Using GFN1-xTB in tblite, we looked for the biaxial strain in the (001) plane at which the volume per atom of Ti3CN2 (P2_1/m) equals 9.15 Å³ to within 0.02 Å³. Because runs can only be done at -3, -2, -1 and 0 %, the question has to be settled at one of these settings.

The first run, at 0 %, gives 9.42 Å³.
Our current value is too high. Physics points the way here: stretching a crystal usually gives it more volume. Following that, we moved to −1 % and obtained 9.31 Å³.
Drawing a straight line through the last two results puts the target near −2.5 %, so we run at −2 %, the closest setting available, and get 9.20 Å³.
The change was in the right direction but not large enough, so the next run at −3 % goes further and gives 9.09 Å³.
Between the neighbouring settings −3 % and −2 % the result passes the target of 9.15 Å³, yet neither of them lands within the tolerance. The closest we can get is −2 %, which gives 9.20 Å³. A linear estimate between the two places the target at about −2.5 %.